Which biaxial strain in the (001) plane gives Au2PbSbP (Amm2) a density of 8.964 g/cm³ within 0.030 g/cm³? Runs with PBE in VASP 6.6.1 answer this. The available settings are limited to 0, +1.5, +3 and +4.5 %.

At +4.5 % the value is 8.906 g/cm³.

It is known that stretching a crystal usually lowers its density. With the value too low, this favours +3 %, which gives 9.050 g/cm³. The available settings cannot reach 8.964 g/cm³ within tolerance. It falls between the results for the neighbours +3 % and +4.5 %, of which +4.5 % is nearer at 8.906 g/cm³. Linear interpolation suggests a setting of about +3.9 %.